I searched for the biaxial strain in the (0001) plane at which the minimum direct gap of BN (P6_3/mmc) is 3.561 eV, give or take 0.020 eV, using vdW-DF in SIESTA 5.4.2. Before these calculations, I relaxed the structures with rev-vdW-DF2. Only -3, -1.5, 0, +1.5 and +3 % are available as settings for these runs.

I started at +3 %, which gave 3.391 eV. After the first result came back too low at an end of the range, the search could only go one way. +1.5 % was next in line and returned 3.513 eV. Right direction, not far enough. Going on to 0 % gave 3.631 eV. Neither of the adjacent settings 0 % and +1.5 % gets within the tolerance, although 3.561 eV lies between what they give. The best of them is +1.5 %, with 3.513 eV. By linear interpolation the target would be reached at about +0.9 %, which is not one of the available settings.

The table that follows lists the same runs again, in the order in which they were made.

```
strain (%),minimum direct gap (eV)
3,3.391
1.5,3.513
0,3.631
```